Which of 11 films with (111) faces has a work function of 5.082 eV, within 0.070 eV? We calculate the work function for one candidate at a time, with PBE in Quantum ESPRESSO 7.5.

The table lists the mean nearest-neighbour distance of each candidate as obtained in earlier calculations.

```
candidate,crystal structure,film,mean nearest-neighbour distance (Å)
Cu3Pt(111),Cu3Au type,6.5 Å,2.598
Mo(111),bcc,10.0 Å,2.586
W(111),bcc,10.1 Å,2.612
LaIn3(111),Cu3Au type,5.5 Å,3.104
La9Al2In(111),–,"9 Å, Al at the surface",3.384
NiPt3(111),Cu3Au type,6.7 Å,2.698
Ti(111),fcc,9.5 Å,2.766
Ru(111),fcc,17.6 Å,2.650
Mg2Pb(111),antifluorite,15.9 Å,2.951
Ag(111),–,"10 Å, Ag at the surface",2.918
ZrIr3(111),Cu3Au type,11.5 Å,2.763
```

For films with (111) faces, earlier results link a larger mean nearest-neighbour distance mostly to a smaller work function. The next candidate is chosen accordingly.

1. Starting with Ti(111), we obtain a work function of 4.513 eV.
2. Since the value is too low, we pick Cu3Pt(111), whose mean nearest-neighbour distance is smaller at 2.598 Å. The result is 5.108 eV.

That matches the target of 5.082 eV, so this crystal is the one sought. The search ends after two runs.